Searching crystals that contain silver for a given maximum zone-centre phonon frequency without LO shift

The search covers 11 crystals that contain silver. For each candidate, UPET 0.3.1 calculates the maximum zone-centre phonon frequency without LO shift with PET-OMAD-S. The target is 205.6 cm⁻¹, with a tolerance of 20.0 cm⁻¹. The following table lists the mean atomic mass of the candidates, which is already known.

\begin{tabular}{lrr}
\hline
candidate & structure & mean atomic mass (u) \\
\hline
YAgSn & P-62m & 105.16 \\
Ag3AsS4 & I-42m & 65.85 \\
In2AgSn2 & I4/mmm & 114.99 \\
InCuAgSn & Pm & 101.24 \\
GaAgSiSe4 & I-4 & 74.51 \\
Al3Ag & R-3m & 47.20 \\
AgAuPt2 & C2/m & 173.75 \\
Tl2AgBiCl6 & Fm-3m & 93.83 \\
Ag2SiO3 & Cmcm & 48.64 \\
Al4CuAg & P4/mmm & 46.56 \\
Hf2AgN3 & R-3m & 84.48 \\
\hline
\end{tabular}

Earlier results for crystals that contain silver show that those with a higher mean atomic mass mostly have a lower maximum zone-centre phonon frequency without LO shift. This guides the choice of candidates. The first calculation is for Tl2AgBiCl6. The maximum zone-centre phonon frequency without LO shift is 291.6 cm⁻¹. Since the value is too high, the next crystal needs a higher mean atomic mass. YAgSn has a mean atomic mass of 105.16 u. Its calculated value is 181.3 cm⁻¹. The linear estimate through the last two points is a mean atomic mass of about 102.66 u. No remaining candidate matches it exactly. InCuAgSn is nearest, at 101.24 u, and gives 197.3 cm⁻¹. This is the crystal the search was looking for. It was found after three runs.